Screening crystals of space group P4/nmm for a target shear modulus

Among 10 crystals of space group P4/nmm, one with a shear modulus of 74.4 GPa, within 4.0 GPa, is sought. Calculations with MACE-MPA-0+D3(BJ) in MACE are run one candidate at a time.

We start from known values of the mean nearest-neighbour distance. Earlier calculations give them for all candidates, as listed below.

```json
[
  {"candidate": "Na2GaH4ClO4", "mean nearest-neighbour distance (Å)": 1.397},
  {"candidate": "Na2InH4ClO4", "mean nearest-neighbour distance (Å)": 1.415},
  {"candidate": "ZrSiTe", "mean nearest-neighbour distance (Å)": 2.781},
  {"candidate": "Na2ScH4ClO4", "mean nearest-neighbour distance (Å)": 1.415},
  {"candidate": "LiHO", "mean nearest-neighbour distance (Å)": 1.301},
  {"candidate": "ZnSe", "mean nearest-neighbour distance (Å)": 2.523},
  {"candidate": "YIO", "mean nearest-neighbour distance (Å)": 2.616},
  {"candidate": "LaIO", "mean nearest-neighbour distance (Å)": 2.736},
  {"candidate": "ZrSiS", "mean nearest-neighbour distance (Å)": 2.591},
  {"candidate": "ZrSiSe", "mean nearest-neighbour distance (Å)": 2.680}
]
```

Among crystals of space group P4/nmm, a larger mean nearest-neighbour distance mostly goes with a higher shear modulus. This follows from earlier results and guides the search. We start with YIO, which gives 19.0 GPa. Too low. A crystal with a larger mean nearest-neighbour distance is next. ZrSiTe has 2.781 Å and gives 76.2 GPa. This crystal is the one we looked for. The search ends here.